### Pressure needed for a target lattice parameter a of AlInTe3 (P6_3/mmc)

For AlInTe3 (P6_3/mmc), the lattice parameter a depends on the pressure. Runs with PBE in VASP find the pressure that gives 4.582 Å, within 0.010 Å. Runs are possible only at 0, 2, 4 and 6 GPa.

Run 1 is at 0 GPa. It gives 4.607 Å. The value is too high. We know that pressure usually shortens the lattice parameters. So we move to 4 GPa. The result is 4.478 Å.

The results at 0 GPa and 4 GPa bracket the target. So 2 GPa is next. Result: 4.536 Å. The target 4.582 Å falls between two neighbouring settings, 0 GPa and 2 GPa. Neither result is within the tolerance. The search stops here. The nearest result comes from 0 GPa and is 4.607 Å. Interpolating linearly, the target would be reached at about 0.7 GPa.